# Volume per atom of BiSbTe2Se (R3m) as a function of pressure

The search described here concerns the pressure at which the volume per atom of BiSbTe2Se (R3m) attains 30.972 Å³, allowing a deviation of 0.200 Å³. It relies on calculations with PBE+D3, run in CP2K 2026.2. Results can be obtained at 0, 1.5, 3 and 6 GPa, and at no other settings.

A first calculation is carried out at 0 GPa and returns 32.538 Å³. The result so far is too high. The relation that pressure lowers the volume per atom determines the side on which the search continues, and the calculation at 3 GPa yields 29.932 Å³. A linear estimate based on the last two results places the target near 1.8 GPa. The run is therefore made at 1.5 GPa, the closest available setting, and yields 30.917 Å³. With this result the target of 30.972 Å³ is met within the tolerance, and the search is complete.